For GaAlN2 (P-4m2), I'm looking for the pressure that gives a change in volume per atom of -3.4 % ± 0.2 %, using LDA in Quantum ESPRESSO. The settings we could run are 4, 8, 12 and 16 GPa. Nothing in between was computed.

Starting at 4 GPa gives -1.8 %.

The value from the first run is too high, and that run used the end setting of the range. So the only settings worth trying are on the opposite side. With 12 GPa the result is -5.1 %.

A linear estimate gives about 7.9 GPa. The closest available setting is 8 GPa, with -3.5 %.

Good enough. The search ends here, after three runs in total.

For reference, these are all the runs from this search, in the order they were carried out.

| pressure (GPa) | change in volume (%) |
|---|---|
| 4 | -1.8 |
| 12 | -5.1 |
| 8 | -3.5 |